The question here is at which pressure the density of CoNiIr2Si4 (Pm) reaches 9.67 g/cm³, within 0.04 g/cm³. We answer it with PBE calculations in VASP 6.6.1. Runs can be done at 0, 4, 8 and 12 GPa, but not at any setting in between or beyond.

Our starting point is 12 GPa, which gives 10.22 g/cm³. The value we have is too high, and we know that pressure raises the density. That points us to 8 GPa. This run gives 9.88 g/cm³. A straight line through the last two runs reaches the target at about 5.5 GPa. The nearest available setting is 4 GPa, which gives 9.70 g/cm³. This lies within the tolerance, and we stop here after three runs.

For reference, here are all the runs in the order they were carried out.

| pressure (GPa) | density (g/cm³) |
|---|---|
| 12 | 10.22 |
| 8 | 9.88 |
| 4 | 9.70 |